Finding the pressure at which TaNbO5 (C2/m) reaches a target minimum direct gap

The task is to find the pressure at which TaNbO5 (C2/m) has a minimum direct gap of 2.363 eV, to within 0.010 eV. Calculations with r2SCAN, performed in VASP 6.6.1, provide the answer. The setup permits calculations at 0, 2, 4 and 6 GPa, and no other values can be chosen.

Starting at 2 GPa, the value comes out as 2.312 eV. This lies below the target. A second run at 4 GPa is needed to establish the direction, and it gives 2.341 eV. A linear estimate from the last two runs places the target near 5.5 GPa. We therefore run at 6 GPa, the closest setting available, and obtain 2.400 eV. The search ends without a setting that meets the tolerance. Between the neighbouring settings 4 GPa and 6 GPa the result passes the target of 2.363 eV, yet both results lie outside the tolerance. The best available is 4 GPa, which gives 2.341 eV, and a straight-line estimate puts the target at about 4.7 GPa.

The following table records each of the preceding runs, arranged in the order in which they were made.

| pressure (GPa) | minimum direct gap (eV) |
|---|---|
| 2 | 2.312 |
| 4 | 2.341 |
| 6 | 2.400 |